For CuH4Cl2O2 (Pmna), the question is which pressure brings the band gap to 1.20 eV, within 0.01 eV. Runs with LDA+U in SIESTA 5.4.2 settle it. The structures used here are not relaxed with the present method but had been relaxed earlier with r2SCAN+D3(BJ). We are restricted to the settings 0, 2.5, 5 and 7.5 GPa, since these are the only ones for which calculations can be run.

The first run, at 0 GPa, gives 1.26 eV. A value that is too high at the very edge of the range leaves only one side to search. Of the settings on that side, 2.5 GPa comes next. It gives 1.20 eV. That is within the tolerance, and the search stops here.